This section looks for a crystal among 11 crystals of space group I4/mmm that contain oxygen whose minimum direct gap is 2.180 eV, within 0.080 eV. Candidates are calculated one after another with HSE06 in VASP. These calculations start from structures that had already been relaxed with PBEsol. Known values of mean atomic mass for all candidates are listed here.

| candidate | mean atomic mass (u) |
|---|---|
| Li3AsO4 | 20 |
| RbCuO | 55 |
| Sr2TiO4 | 41 |
| Li3PO4 | 14 |
| Y2SeO2 | 58 |
| Bi2SO2 | 96 |
| MgZn2O3 | 34 |
| Li3SbO4 | 26 |
| Bi2SeO2 | 106 |
| BaO2 | 56 |
| La2TeO2 | 87 |

Earlier results for crystals of space group I4/mmm that contain oxygen show that those with a higher mean atomic mass mostly have a smaller minimum direct gap. This guides the choice of candidates. A first calculation for MgZn2O3 yields a minimum direct gap of 4.447 eV. That is too high, so a crystal with a higher mean atomic mass comes next: Bi2SeO2, with 106 u. It gives 2.233 eV. Bi2SeO2 meets the target with 2.233 eV, close enough to 2.180 eV, after two runs.